The task is to find a crystal with a density of 4.944 g/cm³, within 0.070 g/cm³. There are 11 crystals of space group C2/m to choose from. We calculate them one by one with rev-vdW-DF2 in VASP 6.6.1.

For each candidate we already know the mean atomic mass:

| candidate | mean atomic mass (u) |
|---|---|
| B3SbN2 | 30.37 |
| LiFeI4 | 95.06 |
| BiBr | 144.44 |
| Sn3Se2S4 | 71.37 |
| PtMoS4 | 69.88 |
| MnH2O2 | 17.79 |
| CuBr2 | 74.45 |
| GaTlBr2Cl2 | 84.14 |
| HfTiSe3S | 82.56 |
| Hg2Si2Te3S3 | 93.63 |
| Mo2Sn3S10 | 57.91 |

The mean atomic mass helps us here. In earlier results for crystals of space group C2/m, crystals with a higher mean atomic mass mostly also had a higher density. The search begins with GaTlBr2Cl2, which gives 5.158 g/cm³. This lies above the target. So we move to a lower mean atomic mass. CuBr2 has 74.45 u and gives 4.970 g/cm³. This is the crystal we want. It took two runs to find it.